Calculations (PBE, VASP) are used to find at which biaxial strain in its plane the film height of MoTeS (single layer) equals 3.414 Å, to within 0.005 Å. Only the settings -1.5, 0, +1.5 and +3 % are available for calculation.

Starting at 0 %, a value of 3.375 Å is found. Result too low. A second setting, +1.5 %, is tested to fix the direction. It gives 3.338 Å. The last two runs, joined by a straight line, put the target near −1.6 %. At −1.5 %, the nearest available setting, 3.413 Å is obtained. The result lies within the tolerance of the target, so the search was ended after three runs.

The runs described above are tabulated below in order of execution.

| strain (%) | height (Å) |
|---|---|
| 0 | 3.375 |
| 1.5 | 3.338 |
| −1.5 | 3.413 |